## The band gap as a search criterion across crystals that contain carbon

This search covers 10 crystals that contain carbon. We seek a band gap of 2.4 eV within 0.2 eV. Each candidate is calculated in turn with G0W0@HSE06 in VASP. Before these calculations, all structures had been relaxed with HSE06+D3.

The table lists the mean atomic mass of each candidate, which is already known.

| candidate | structure | mean atomic mass (u) |
|---|---|---|
| H4CN2O | P-42_1m | 8 |
| CSO | R3m | 20 |
| CO2 | P4_2/mnm | 15 |
| SeCO | R3m | 36 |
| H4CSN2 | Pmc2_1 | 10 |
| TeH4CN2 | Pnma | 21 |
| CO2 | rutile | 15 |
| RuC3Br2O3 | C2/m | 38 |
| Te2C | Pbcn | 89 |
| TeCO | R3m | 52 |

Earlier results for crystals that contain carbon show that a higher mean atomic mass mostly goes with a smaller band gap. This guides the choice. The search begins with H4CN2O, which gives 8.4 eV. This is too high, so a crystal with a higher mean atomic mass is next: TeCO, with 52 u. It gives 6.1 eV. Too high, so a crystal with a higher mean atomic mass is tried: Te2C, at 89 u, which gives 2.5 eV. The tolerance is met. The search is complete after three runs.